Which of 12 crystals that contain nickel has a transverse speed of sound of 2.531 km/s, within 0.030 km/s? We calculated the transverse speed of sound with EAM in LAMMPS 22 Jul 2025, one candidate at a time.

Earlier calculations provide the volume per atom for all candidates, as summarised below.

```json
[
  {"candidate": "FeCoNi", "structure": "Imm2", "volume per atom (Å³)": 11.2},
  {"candidate": "Fe9NiPdPt", "structure": "Amm2", "volume per atom (Å³)": 12.1},
  {"candidate": "FeCoNiCu", "structure": "Pmn2_1", "volume per atom (Å³)": 11.4},
  {"candidate": "NiCuAgPd", "structure": "Cm", "volume per atom (Å³)": 14.0},
  {"candidate": "FeNiPt", "structure": "Imm2", "volume per atom (Å³)": 11.9},
  {"candidate": "FeNi4Pd2", "structure": "C2/m", "volume per atom (Å³)": 12.3},
  {"candidate": "FeCoNi8PdPt", "structure": "Pm", "volume per atom (Å³)": 11.5},
  {"candidate": "Fe2Ni3Pt3", "structure": "P-4m2", "volume per atom (Å³)": 12.2},
  {"candidate": "Fe3Ni3Pt", "structure": "R3m", "volume per atom (Å³)": 11.7},
  {"candidate": "CoNi2", "structure": "CdI2 type", "volume per atom (Å³)": 11.1},
  {"candidate": "Fe3NiPdPt", "structure": "Amm2", "volume per atom (Å³)": 12.4},
  {"candidate": "Fe3Co4Ni5", "structure": "P4/mmm", "volume per atom (Å³)": 11.2}
]
```

Among crystals that contain nickel, a larger volume per atom has mostly been found together with a lower transverse speed of sound in earlier results, and the selection of candidates was guided accordingly.

For Fe3NiPdPt, the first candidate, the calculation yields 2.035 km/s. To raise the result, we selected a crystal with a smaller volume per atom: FeCoNiCu, at 11.4 Å³. Its calculation yields 2.546 km/s. As this value matches the target within the tolerance, the search ends with this crystal, after two runs in total.